Which biaxial strain in the (100) plane gives Si5GeSn2 (R3m) the wanted density

I want the biaxial strain in the (100) plane at which Si5GeSn2 (R3m) has a density of 3.72 g/cm³, to within 0.01 g/cm³. To find it, I run PET-OMat-S calculations in UPET. For the calculations, I am limited to -1, 0, +1 and +2 %.

At 0 % I obtain 3.83 g/cm³. So far the value is too high. From physics, stretching a crystal usually lowers its density. I therefore continue with +1 %, and the result is 3.78 g/cm³. A straight line through the last two runs reaches the target at about +2.2 %. The nearest available setting is +2 %, which gives 3.72 g/cm³. This is within the tolerance, so the search ends here after three runs.